Runs with PBEsol in VASP 6.6.1 were used to locate the biaxial strain in the (001) plane at which the volume per atom of Ni4SiGe3 (Pm) equals 13.00 Å³ to within 0.02 Å³. The set of possible settings is fixed: -2, -1, 0, +1 and +2 %.

At 0 %, the first calculation gives 12.80 Å³.

So far the value is too low. The next setting follows from the fact that stretching a crystal usually gives it more volume, which points to +1 %. Its result is 12.91 Å³.

From the last two runs, a linear estimate lands at about +1.8 %. At +2 %, the closest setting available, the result is 13.01 Å³.

That meets the target within the tolerance, and the search ends there.